Screening crystals of four elements for a chosen effective hole mass

Target: an effective hole mass of 0.29 mₑ, with a tolerance of 0.05 mₑ, from a pool of 11 crystals of four elements. We calculate candidates one by one with PBE in VASP. Earlier calculations give the band gap of each candidate. The table below lists them.

| candidate | band gap (eV) |
|---|---|
| ZnGaInTe4 (I-4) | 0.88 |
| YSc3InN5 (R3m) | 0.52 |
| SrMgSO (R3m) | 2.27 |
| Mg3ZnCd2O6 (C2/m) | 1.35 |
| Mg2AlIn3S8 (R-3m) | 1.66 |
| YSc3Al2N6 (Pm) | 1.03 |
| MgZn2CdSe4 (P3m1) | 0.90 |
| MgSnTeSe (P3m1) | 0.34 |
| LuSc2BiO6 (R32) | 1.76 |
| Mg2ZnCdTe4 (R3m) | 1.11 |
| SrLi4Te2Br2 (P4/mmm) | 2.30 |

We can use what is known for crystals of four elements. In earlier results, those with a larger band gap mostly had a larger effective hole mass, so that is how we pick.

Starting with SrLi4Te2Br2, we get 1.28 mₑ. Above the target, so a smaller band gap is next: Mg2AlIn3S8 with 1.66 eV. Result: 0.75 mₑ. Fit a straight line to the last two results and the target falls at a band gap of roughly 1.10 eV. We take Mg2ZnCdTe4, with 1.11 eV, and get 0.28 mₑ. The search stops with this crystal, since it is the one we were looking for.